Which of 11 crystals of three elements has a bulk modulus of 127.41 GPa, within 6.00 GPa? We calculate the bulk modulus one candidate at a time with GFN1-xTB in tblite.

For each candidate, the mean nearest-neighbour distance is already known from earlier calculations:

| candidate | structure | mean nearest-neighbour distance (Å) |
|---|---|---|
| HfTi5N6 | P2/m | 2.06 |
| Ga4SnO8 | C2/m | 1.86 |
| In5As2P3 | C2 | 2.59 |
| GaB3P4 | P-43m | 2.10 |
| AlIn4P5 | R3m | 2.52 |
| In2AsP | I-42d | 2.59 |
| Zr2Se3S | P2_1 | 2.64 |
| Al5AsP4 | R3m | 2.40 |
| GaInP2 | Cm | 2.45 |
| B3As2N | Cmc2_1 | 1.75 |
| Al4As3P | P-4m2 | 2.40 |

In earlier results for crystals of three elements, candidates with a larger mean nearest-neighbour distance were mostly those with a lower bulk modulus. This informs which one we try next. Al4As3P comes first, and its bulk modulus is 68.65 GPa. The result is below the target. Next is GaB3P4, with a smaller mean nearest-neighbour distance of 2.10 Å, giving 123.64 GPa. This crystal fits the search, and no further candidates need to be checked.